# Matching a target density of AlFe2B2 (Cmmm) through adjustment of the biaxial strain in the (100) plane

The aim is to determine the biaxial strain in the (100) plane at which the density of AlFe2B2 (Cmmm) reaches 5.853 g/cm³ to within 0.008 g/cm³. The question is addressed through calculations with PBE in VASP. Runs were possible at -1, -0.5, 0, +0.5 and +1 % only, and the discussion below is confined to these settings.

A first run is made at +0.5 %, yielding 5.769 g/cm³. At -0.5 %, the calculation gives 5.850 g/cm³. This setting was selected because the preceding value was too low and because stretching a crystal usually lowers its density. With this result, the target of 5.853 g/cm³ is met within the tolerance, and the search concludes after two runs.